## The electron affinity of films with (001) faces and a search for a target value

We look for an electron affinity of 4.1 eV, within 0.1 eV, among 10 films with (001) faces. The electron affinity is calculated with LDA in VASP 6.6.1, one candidate at a time. Before these calculations, the structures had been relaxed with PBEsol. The table below lists the band gap for every candidate, taken from earlier calculations.

<table>
<tr><th>candidate</th><th>crystal structure</th><th>film</th><th>band gap (eV)</th></tr>
<tr><td>MgTa2O6(001)</td><td>P4_2/mnm</td><td>13.8 Å</td><td>2.541</td></tr>
<tr><td>Na4SnS4(001)</td><td>P-42_1c</td><td>6.9 Å</td><td>1.999</td></tr>
<tr><td>Ba2ZrO4(001)</td><td>I4/mmm</td><td>20.2 Å</td><td>2.940</td></tr>
<tr><td>Ca3Mo3Se4O8(001)</td><td>–</td><td>8 Å, Se at the surface</td><td>0.925</td></tr>
<tr><td>SiGeO4(001)</td><td>P-42_1m</td><td>5.6 Å</td><td>2.720</td></tr>
<tr><td>Ti3SeO5(001)</td><td>–</td><td>14 Å, Se at the surface</td><td>1.486</td></tr>
<tr><td>ThS2(001)</td><td>Pnma</td><td>8.6 Å</td><td>2.796</td></tr>
<tr><td>SnF2(001)</td><td>P4_12_12</td><td>10.2 Å</td><td>2.806</td></tr>
<tr><td>PbI2(001)</td><td>rutile</td><td>7.1 Å</td><td>1.522</td></tr>
<tr><td>PbF2(001)</td><td>–</td><td>8 Å, Pb at the surface</td><td>4.295</td></tr>
</table>

Earlier results give us a rule of thumb for films with (001) faces. When the band gap is larger, the electron affinity is mostly smaller. This guides which candidate we try.

First candidate: PbF2(001). Its electron affinity is 2.4 eV. This is too low, so we go to a crystal with a smaller band gap. That is Ba2ZrO4(001), with 2.940 eV. Its result is 1.2 eV. This is further from the target than before, even though Ba2ZrO4(001) was chosen by the rule of thumb. Clearly the band gap is not the only thing that matters. We keep going. We are below the target. So we look for a smaller band gap. Ti3SeO5(001), at 1.486 eV, gives 5.3 eV. Draw a straight line through the last two results. It reaches the target near a band gap of 1.912 eV. The closest remaining candidate is Na4SnS4(001) (1.999 eV), and it gives 4.1 eV. The search is over after four runs: this crystal is the one we were looking for.